The task is to find which of 8 crystals that contain nitrogen has a band gap of 0.401 eV, to within 0.080 eV. The band gap is calculated for one candidate at a time with LDA in VASP. Before these calculations, all structures had been relaxed using r2SCAN.

Each candidate's mean atomic mass is known in advance, as shown here.

```
candidate            mean atomic mass (u)
Sc3InN4 (I4/mmm)                    38.21
Sc8Al2GaInN12 (P-1)                 31.93
ZnCN2 (R-3m)                        26.35
Ti2RuMoN2 (Imm2)                    53.46
Al4SbN3 (Cm)                        33.96
Al2B3P2N3 (Cm)                      19.04
GeN2 (Pa-3)                         33.55
MgCdPb2N4 (I-4)                     75.89
```

Past results for crystals that contain nitrogen suggest that a higher mean atomic mass mostly means a smaller band gap, and this is used to guide the search.

First candidate: GeN2, giving a band gap of 2.483 eV. Being too high, this points towards a higher mean atomic mass. The candidate Ti2RuMoN2, with a mean atomic mass of 53.46 u, gives 0.000 eV. This is below the target, so a crystal with a lower mean atomic mass was chosen next: Sc3InN4, whose mean atomic mass is 38.21 u. It gives 0.530 eV. Search closed after three runs. On the results to date and the rule used to guide the search, the required crystal should have a mean atomic mass between 38.21 u and 53.46 u. None of the candidates not yet tried falls within that range. The nearest result was that of Sc3InN4, at 0.530 eV.